### Selection of crystals of three elements with a given elastic constant C33

This section looks for an elastic constant C33 of 332.4 GPa, to within 20.0 GPa, among 15 crystals of three elements. The elastic constant C33 of each candidate is computed separately with MACE-MPA-0 in MACE 0.3.16. Earlier calculations give the volume per atom for every candidate, as shown in the following table.

```
candidate,volume per atom (Å³)
CdRe3Ge2 (P6/mmm),18.200
Ni4Bi3Sb (P-6m2),19.427
Pb3SO2 (P-3m1),20.840
Ti2Co3Ir3 (R-3m),13.346
Zr3CN2 (I4/mmm),12.452
MgHfN2 (P3m1),12.570
Cd5HgTe6 (P3m1),36.877
AlTlNi2 (P4/mmm),14.503
LaY3P4 (I4/mmm),24.039
Co3Ni4Cu3 (P4mm),11.279
TiVC (P4/nmm),11.545
ScCuTe2 (P3m1),26.285
Zr2ZnPt (P4mm),18.736
Ge2SeS (R-3m),21.442
MoSO6 (P4/mmm),11.858
```

The choice is guided by earlier results for crystals of three elements, in which a larger volume per atom mostly coincides with a lower elastic constant C33.

The first candidate is Zr3CN2, with an elastic constant C33 of 529.8 GPa. Being above the target, this calls for a larger volume per atom. Ge2SeS, at 21.442 Å³, gives 90.2 GPa. Joining the last two results by a straight line gives about 16.489 Å³ as the volume per atom for the target. CdRe3Ge2, with 18.200 Å³, is nearest among those left and gives 242.9 GPa. From a straight line through the two latest results, the target corresponds to a volume per atom of roughly 16.300 Å³. Among the remaining crystals, AlTlNi2 (14.503 Å³) is closest. Its result is 167.4 GPa. Contrary to the rule of thumb, AlTlNi2 lies further from the target. The volume per atom alone does not decide the result, and the search goes on. Being below the target, this calls for a smaller volume per atom. MgHfN2, at 12.570 Å³, gives 326.9 GPa. This result lies within the tolerance, so this crystal is the one looked for.